Films with (010) faces screened by ionisation energy

Task: among 10 films with (010) faces, find one with an ionisation energy of 4.56 eV (tolerance 0.10 eV). Method: PBEsol, in GPAW, one candidate per run. The table lists the mean nearest-neighbour distance of each candidate as obtained in earlier calculations.

```
candidate      crystal structure    film  mean nearest-neighbour distance (Å)
LiAg2Br3(010)               Cmmm   8.4 Å                                2.755
TiO2(010)                   Pbca   4.6 Å                                1.827
AlGa2As3(010)                 Cm   6.0 Å                                2.455
HfSnO4(010)                 Cmmm  13.6 Å                                2.021
AlGa4As5(010)                 Cm   6.0 Å                                2.455
BaCSNCl(010)              P2_1/m   4.6 Å                                1.941
Ge4SnTe5(010)                 Cm   4.2 Å                                2.778
YVPb2O6(010)                Amm2   9.3 Å                                1.970
RbBSe3(010)               P2_1/c  12.3 Å                                2.323
Cu2GeSe3(010)                 Cc  11.8 Å                                2.367
```

The choice is guided by earlier results for films with (010) faces, in which those with a larger mean nearest-neighbour distance mostly have a lower ionisation energy.

Run 1, HfSnO4(010): 7.36 eV. The result exceeds the target. Next: LiAg2Br3(010), whose mean nearest-neighbour distance is larger (2.755 Å). Result: 4.96 eV. A straight line through the last two results puts the target at a mean nearest-neighbour distance of about 2.877 Å. Nearest among those left: Ge4SnTe5(010) (2.778 Å), which gives 4.41 eV. No crystal found. The mean nearest-neighbour distance sought lies between 2.755 Å and 2.778 Å, as follows from the results so far and the rule guiding the search. None of the remaining untried candidates has a mean nearest-neighbour distance there. Closest value: 4.41 eV, for Ge4SnTe5(010).